Among 12 crystals of space group P3m1, the aim is to find one whose Debye temperature is 267.04 K, within 6.00 K. Each candidate is calculated in turn with Stillinger-Weber using LAMMPS. The table below gives the mean atomic mass of every candidate, which is known in advance.

| candidate | mean atomic mass (u) |
|---|---|
| Cd6SeS5 | 76 |
| ZnCd2SeS2 | 72 |
| Cd2HgS3 | 87 |
| Zn2CdTeS2 | 72 |
| ZnCd2Se3 | 88 |
| Hg4TeS3 | 128 |
| Cd4Hg2SeS5 | 91 |
| Zn6TeSe2S3 | 65 |
| Hg6TeS5 | 124 |
| Hg3TeSeS | 140 |
| Zn2HgTe2S | 103 |
| Zn6Se5S | 68 |

Among crystals of space group P3m1, a higher mean atomic mass has mostly gone with a lower Debye temperature in earlier results, and the search uses this as a guide.

First, Hg6TeS5 is calculated. Its Debye temperature is 183.40 K.

The result is below the target. The next candidate, Cd2HgS3, has a lower mean atomic mass of 87 u and gives 279.32 K.

By a linear estimate from the last two results, the target lies near a mean atomic mass of 92 u. The closest remaining candidate is Cd4Hg2SeS5 (91 u), which gives 266.82 K.

This is the crystal the search was looking for, found after three runs.